### Biaxial strain in the (001) plane as a control parameter for the density of Sr2SnO4 (I4/mmm)

The aim was to identify the biaxial strain in the (001) plane at which Sr2SnO4 (I4/mmm) has a density of 5.47 g/cm³, within 0.01 g/cm³. To this end, PBE calculations were carried out with CP2K. Runs can be performed only at the settings -1.5, -0.75, 0, +0.75 and +1.5 %, and no intermediate values are accessible.

The search was started at 0 %, where 5.41 g/cm³ was found. The value obtained so far was too low. Since stretching a crystal usually lowers its density, the search moved to −0.75 %, which gave 5.47 g/cm³. The target of 5.47 g/cm³ is thus met within the tolerance, and the search was concluded after two runs.